The task is to find the strain along [111] under uniaxial stress for which the volume per atom of Si4Ge3C (P-43m) equals 18.70 Å³, allowing 0.02 Å³. Runs are done with PBE in VASP 6.6.1. Calculations are limited to the settings 0, +1, +2 and +3 %.

Began at +1 % and got 18.57 Å³. The result is too low, and stretching a crystal usually gives it more volume. Moved to +2 % accordingly, which gives 18.70 Å³. That meets the target of 18.70 Å³ within tolerance. No further runs needed.